**A crystal with the target minimum direct gap among crystals of four elements**

The question is which of 12 crystals of four elements reaches a minimum direct gap of 1.09 eV within 0.10 eV. Each candidate gets its own PW91 calculation in GPAW. Below is the volume per atom of each candidate, taken from earlier calculations.

```
candidate           volume per atom (Å³)
Tl2SnAs2S6 (P-3)                    26.8
AlGaInP3 (Imm2)                     22.7
TiPbSO2 (P4mm)                      17.1
Al2InSb2As (I-4m2)                  29.4
Mg4TeSeS2 (P3m1)                    26.5
Ca2InAgO4 (P4/mmm)                  17.3
Lu2ScAlO6 (P4/mmm)                  11.3
Sr2MoPbO6 (Fm-3m)                   16.0
AlGaSbP (R3m)                       25.1
TiTl2As2S6 (P-3)                    25.2
HfTiPb2O6 (Amm2)                    14.0
Sr2H2BrCl (P4mm)                    21.1
```

Earlier results for crystals of four elements show that those with a larger volume per atom mostly have a smaller minimum direct gap. I use this to guide the choice.

My first calculation is for TiPbSO2. The result is 1.48 eV.

To bring the value down I go to a larger volume per atom: Ca2InAgO4 at 17.3 Å³ gives 1.79 eV.

Against the rule of thumb, Ca2InAgO4 takes the value further from the target. So the volume per atom is not the only factor, and the search continues. To bring the value down I go to a larger volume per atom: Sr2H2BrCl at 21.1 Å³ gives 4.08 eV.

With Sr2H2BrCl the value went the wrong way, contrary to the rule of thumb. The volume per atom alone does not decide it, and I go on. To bring the value down I go to a larger volume per atom: Tl2SnAs2S6 at 26.8 Å³ gives 1.15 eV.

That matches the target of 1.09 eV, so the search ends here after four runs.